**Finding the biaxial strain in the (010) plane that gives NiAuSn6Bi2 (C2) the wanted density**

My target is a density of 9.025 g/cm³ for NiAuSn6Bi2 (C2), with a tolerance of 0.009 g/cm³. I vary the biaxial strain in the (010) plane and calculate each setting with PET-OMat-S in UPET 0.3.1. For this question I am limited to the settings -2.25, -1.5, -0.75 and 0 %, and I cannot place runs between them.

I started at 0 %, which gives 8.841 g/cm³.

The value so far was too low. Since stretching a crystal usually lowers its density, I moved to −1.5 %, on the side this points to, and obtained 8.972 g/cm³.

Fitting a line to the last two runs puts the target at about −2.11 %, so I went to −2.25 % as the nearest setting. It gives 9.023 g/cm³.

Since this is within the tolerance, no further runs were needed.